For SiO2 (rutile), the minimum direct gap depends on biaxial strain in the (001) plane. Which value gives 6.56 eV, within 0.02 eV? LAK calculations in VASP 6.6.1 decide. The choice of settings is fixed. Calculations can be done at 0, +0.8, +1.6 and +2.4 %, and at no other values.

The search begins at +2.4 %, with a result of 6.33 eV. The first run used the setting at one end of the range. Its result was too low. Only settings on one side remain, so +0.8 % comes next. It gives 6.57 eV. This is within the tolerance. The search ends. Interpolating between the runs, the value would be exactly 6.56 eV near +0.867 %.